## Which of the crystals of three elements has the volume per atom we are after

Which of the 11 crystals of three elements has a volume per atom of 14.89 Å³, give or take 1.00 Å³? I checked one candidate at a time with MACE-MPA-0 calculations in MACE.

The table gives the mean atomic mass, known beforehand, for each candidate.

```
candidate,structure,mean atomic mass (u)
Ba4BiAs,Cmcm,138.87
Sr4BiSb,Cmmm,113.54
Mg3Zr2O7,I4/mmm,30.61
ZrNiSi2,Pmn2_1,51.52
Nb6CoCu,Pm-3,84.99
TiSi2N4,I-42d,22.87
HgPb4Te5,C2/m,166.74
MgCu4O5,R3m,35.85
Co4PdSi10,I4/mmm,41.53
PtSiGe,P4/mmm,98.60
CaRu2Ge2,I4/mmm,77.50
```

Earlier results for crystals of three elements show that those with a higher mean atomic mass mostly have a larger volume per atom as well, so I used that to guide the choice.

I started with Mg3Zr2O7, which gave 13.65 Å³.

With the result too low, MgCu4O5 came next because of its higher mean atomic mass (35.85 u). It gave 11.76 Å³.

Against the rule of thumb, MgCu4O5 took the result further from the target, which shows that the mean atomic mass isn't all that matters. To bring the value up, I chose Co4PdSi10, with a higher mean atomic mass of 41.53 u, and it gave 13.54 Å³.

Since the result was too low, I moved to a crystal with a higher mean atomic mass, CaRu2Ge2 (77.50 u), and got 18.89 Å³.

A straight line through the last two results puts the target at a mean atomic mass of about 50.61 u. Of the candidates left, ZrNiSi2 comes nearest (51.52 u), and it gave 14.28 Å³.

That matches the target of 14.89 Å³, so the search among the crystals ended here after five runs.